Target: lattice parameter c of NaLiSi2Ge2N6 (Cm) equal to 5.019 Å ± 0.001 Å, varying the share of N replaced by C. Method: PBE, run in Quantum ESPRESSO. Runs can be performed at 0, 5.56, 8.33 and 16.67 %, and at no other setting.

At 16.67 % the calculation yields 5.043 Å.

With 5.56 %, the next run gives 5.026 Å. This setting was chosen because the first run, made at the outermost available setting, gave a value above the target, which leaves settings on one side only.

A straight line through the two most recent runs puts the target at roughly 1.0 %. The next run uses 0 %, the closest possible setting, and yields 5.019 Å.

With this result the target of 5.019 Å is reached within the tolerance, and the search stops.